# Search for a band gap target among crystals that contain lutetium

Target: band gap = 3.872 eV ± 0.200 eV. Candidates: 11 crystals that contain lutetium. Method: optB88-vdW in SIESTA, one candidate per run. Crystal structures were relaxed beforehand with PBE. The mean atomic mass of each candidate is already known and is listed below.

| candidate | structure | mean atomic mass (u) |
|---|---|---|
| LuYO3 | P-3m1 | 62 |
| LuAlO3 | P-3m1 | 50 |
| LuAuPF | R3m | 105 |
| LuScAl2O6 | P-3m1 | 37 |
| Lu2PN | P4/mmm | 99 |
| LuCuPF | R3m | 72 |
| Lu2Al3Fe | R-3m | 81 |
| LuAgPF | R3m | 83 |
| LuScO3 | P-3m1 | 54 |
| LaLuSc2Al4O12 | C2/m | 35 |
| LaLu2NbO7 | Cmcm | 63 |

Among crystals that contain lutetium, a higher mean atomic mass has in earlier results mostly gone with a smaller band gap. The choice of candidates follows this rule. The first run, on LaLu2NbO7, yields 2.730 eV. Too low. Next: LuAlO3, with a lower mean atomic mass (50 u). Result: 3.086 eV. The result falls short of the target. The next candidate has a lower mean atomic mass: LuScAl2O6 (37 u), giving 3.929 eV. This is the crystal sought. The search is complete after three runs.